**Formation energy across crystals that contain iron: searching for a target value**

Out of 11 crystals that contain iron, the goal is one with a formation energy of −0.5467 eV/atom, within 0.0800 eV/atom. Candidates are calculated one after another with PBE in SIESTA 5.4.2. The mean atomic mass is already known for every candidate, as listed below.

| candidate | mean atomic mass (u) |
|---|---|
| AlFe3Co4 (Im-3m) | 53.8 |
| Fe3Pd2Pt (P4/mmm) | 95.9 |
| NaFeO2 (R-3m) | 27.7 |
| SrCaNbFeO6 (F-43m) | 37.2 |
| Li4Fe3MoP4 (Amm2) | 34.6 |
| Fe2CoPt (Cmmm) | 91.4 |
| Ba2FeSnO6 (P4/mmm) | 54.5 |
| FeCoNi2PdPt3 (Pmm2) | 115.5 |
| CaFeH3 (cubic perovskite) | 19.8 |
| MgFeSe2 (Cm) | 59.5 |
| MnFeCo3Pd3 (P4mm) | 75.9 |

A rule of thumb from earlier work on crystals that contain iron: where the mean atomic mass is higher, the formation energy is mostly higher. This guides the choice here. First up is FeCoNi2PdPt3, with a formation energy of −0.1076 eV/atom. We are above the target, so I chose Fe3Pd2Pt, which has a lower mean atomic mass (95.9 u). The calculation gives −0.1439 eV/atom. Too high. A lower mean atomic mass should help, so MnFeCo3Pd3 is next, with a mean atomic mass of 75.9 u, and it gives −0.0582 eV/atom. Contrary to the rule of thumb, MnFeCo3Pd3 ends up further from the target, so other things besides the mean atomic mass matter. To bring the value down, the next candidate needs a lower mean atomic mass. That is MgFeSe2, with 59.5 u, which gives −0.5832 eV/atom. So this crystal is the one, found after four runs.